The task is to find, among 15 crystals that contain arsenic, one with a maximum zone-centre phonon frequency without LO shift of 209 cm⁻¹ ± 10 cm⁻¹. The candidates are calculated one after another with SevenNet-0 in SevenNet.

The mean nearest-neighbour distance of each candidate is known from earlier calculations and is listed below.

```
candidate,mean nearest-neighbour distance (Å)
Ga5AsP4 (I-4m2),2.39
BaMnIrAs2 (I-4m2),2.66
Al2Ga5SbAs6 (R3m),2.49
BaNi2GeAs (C2/m),2.54
Al2Ga3Sb4As (Cm),2.62
In2AsP (P3m1),2.60
Gd2AuAs4 (P-4m2),2.75
Sc2Al2GaAs5 (Imm2),2.50
Hf2Ru2AsP (P-6),2.53
In3SbAsP (P3m1),2.65
LiBeAs (P4/nmm),2.45
Ba2AuPtAs2 (P-6m2),2.89
SrRu2As2 (I4/mmm),2.63
Y4ZnAs4O (P-43m),2.33
In6AsP5 (P-4m2),2.59
```

For crystals that contain arsenic, earlier results suggest that a larger mean nearest-neighbour distance usually comes with a lower maximum zone-centre phonon frequency without LO shift, so the choice follows that trend.

1. We start with Ba2AuPtAs2, which gives 140 cm⁻¹.
2. The value is too low. Moving to a smaller mean nearest-neighbour distance, we calculate Gd2AuAs4, whose mean nearest-neighbour distance is 2.75 Å, and obtain 160 cm⁻¹.
3. A straight line through the last two results puts the target at a mean nearest-neighbour distance of about 2.41 Å. Of the remaining candidates, Ga5AsP4 comes nearest (2.39 Å) and gives 326 cm⁻¹.
4. A linear estimate places the target near a mean nearest-neighbour distance of 2.64 Å. The next candidate is In3SbAsP (2.65 Å), the closest of those remaining, with a result of 281 cm⁻¹.
5. Since the value exceeds the target, we turn to a crystal with a larger mean nearest-neighbour distance, BaMnIrAs2 (2.66 Å). Its result is 207 cm⁻¹.

The search ends here after five runs: this crystal meets the target.